The question is which of these 15 crystals that contain molybdenum has a volume per atom of 15.6 Å³, within 0.3 Å³. The volume per atom is calculated with PBEsol in VASP 6.6.1, one candidate at a time.

The following list gives the mean atomic mass of each candidate, known in advance.

| candidate | structure | mean atomic mass (u) |
|---|---|---|
| Ta2Nb2VMoN6 | P-6 | 64.89 |
| ScTlMo2O8 | P-3m1 | 47.44 |
| W4Mo3 | Fmm2 | 146.17 |
| ZrMo2CN2 | I4/mmm | 53.86 |
| W3MoO12 | Cm | 52.47 |
| CuRuMo2 | P4mm | 89.13 |
| Nb3Ru4Mo | Pmmm | 97.37 |
| VMoSiGe3 | Cm | 65.48 |
| CrMo2N3 | R-3 | 47.65 |
| AlOs2Mo | Heusler | 125.85 |
| Cr2Mo2C3 | C2/m | 47.42 |
| MgCuMo2O8 | P2 | 33.98 |
| Al6MoO12 | R-3 | 23.68 |
| PtRh2Mo | Pmm2 | 124.21 |
| AlRu2Mo | P4/mmm | 81.27 |

The choice follows a trend seen in earlier results for crystals that contain molybdenum: those with a higher mean atomic mass mostly have a larger volume per atom as well.

The first candidate is Nb3Ru4Mo, with a volume per atom of 15.2 Å³.

Since the value falls short, a candidate with a higher mean atomic mass comes next. That is PtRh2Mo (124.21 u), which gives 14.2 Å³.

This run on PtRh2Mo did not follow the expected trend, so the mean atomic mass is not the only thing that counts. The search continues. To bring the value up, the next candidate has a higher mean atomic mass: W4Mo3 (146.17 u). The result is 15.6 Å³.

The value is acceptably close to 15.6 Å³, which makes this crystal the answer.